Which of 14 crystals of four elements has an effective electron mass of 0.55 mₑ, within 0.03 mₑ? We calculated the effective electron mass with PBEsol in VASP, one candidate at a time.

We list below the minimum direct gap of each candidate. The values come from earlier calculations.

| candidate | structure | minimum direct gap (eV) |
|---|---|---|
| RbCuH2O2 | C2 | 2.4 |
| CsLiTa2O6 | Fm-3m | 2.0 |
| ScAl2GaN4 | R3m | 2.2 |
| Mg5TeSeS3 | Imm2 | 2.0 |
| Mg2ZnCdS4 | P3m1 | 1.9 |
| Zn6BeHgS8 | P3m1 | 1.2 |
| La2Lu2N3F3 | Pm | 2.0 |
| Mg2ZnCdO4 | P-4m2 | 1.3 |
| AlGaIn6N8 | P3m1 | 0.3 |
| SrMgTi2O6 | Fm-3m | 1.9 |
| LuScInN3 | I4mm | 0.4 |
| AlGaSbAs | R3m | 0.4 |
| Zn2AlCuS4 | I-42m | 1.7 |
| ZrHfSiO6 | P3m1 | 2.4 |

Among crystals of four elements, a larger minimum direct gap mostly goes with a larger effective electron mass, according to earlier results. This trend guided the search. The first calculation, for Mg5TeSeS3, gives 0.23 mₑ. The value is too low. The next candidate, RbCuH2O2, has a larger minimum direct gap of 2.4 eV and gives 0.76 mₑ. A straight line through the last two results puts the target at a minimum direct gap of about 2.2 eV. Of the remaining candidates, ScAl2GaN4 comes nearest (2.2 eV). It gives 0.53 mₑ. The result lies within the tolerance. This crystal is the one sought for a target of 0.55 mₑ, found after three runs.